Among 16 crystals that contain lead, we look for one whose volume per atom equals 28.02 Å³ to within 0.60 Å³. The volume per atom is calculated with PET-OMAD-S in UPET, one candidate after another. As a guide, the following table gives the known mean atomic mass of each candidate.

```
candidate       structure  mean atomic mass (u)
CdPb3Te2Se2          R-3m                143.39
MgSn2Pb3Te6          C2/m                137.41
Ca4Cu2PbBi           R-3m                 87.95
YCu2Pb            Heusler                105.80
GePbBi2Te5             P1                148.42
Pb2SeS               R-3m                131.36
Cd2PbO4              Pbam                 70.86
SnPbC2              P-4m2                 87.48
Mg2SnPbS4            Cmmm                 62.84
YZnPb        half-Heusler                120.50
WPbSe4             I4_1/a                117.82
Ta6SnPb              Pm-3                176.45
Pb4TeS3              R-3m                131.57
Mg2PbTe2Se           Imm2                 98.33
La3PbS4             Pm-3m                 94.02
MgPb3S4             Pm-3m                 96.77
```

Our choice is guided by earlier results for crystals that contain lead, in which a higher mean atomic mass mostly went along with a larger volume per atom.

The search opens with Mg2SnPbS4, whose calculated volume per atom is 21.53 Å³. As the last result is too low, we pick La3PbS4, whose mean atomic mass of 94.02 u is higher, and find 24.85 Å³. The straight line through the two most recent results reaches the target at a mean atomic mass of about 123.79 u. Choosing the nearest remaining crystal, YZnPb with 120.50 u, we find 24.61 Å³. Against the rule of thumb, the result for YZnPb moved away from the target, so the mean atomic mass alone does not settle the matter. We proceed with the next step. Since the value is too low, the search turns to a higher mean atomic mass, choosing MgSn2Pb3Te6 (137.41 u). It gives 31.35 Å³. A straight line through the last two results puts the target at a mean atomic mass of about 129.06 u. Of the crystals left, Pb2SeS comes nearest, with 131.36 u, and it gives 27.05 Å³. To raise the result, a candidate with a higher mean atomic mass is selected: Pb4TeS3 (131.57 u), giving 27.52 Å³. Since this is within the tolerance of the target, this crystal is the one we were looking for.